**Finding the pressure that gives IrSn2 (fluorite) the wanted Fermi velocity**

Here the target is a Fermi velocity of 7.36 ×10⁵ m/s for IrSn2 (fluorite), within 0.01 ×10⁵ m/s, and the quantity we vary is the pressure. Calculations are done with optB88-vdW in VASP. Keep in mind that calculations are available only at 0, 1, 2 and 4 GPa, so the answer has to be one of these settings.

The calculation at 1 GPa comes out at 7.17 ×10⁵ m/s. The value is below the target. With only one point we cannot yet tell the direction, so we try 4 GPa, which gives 7.36 ×10⁵ m/s. This meets the target of 7.36 ×10⁵ m/s within the tolerance, so no further runs are needed.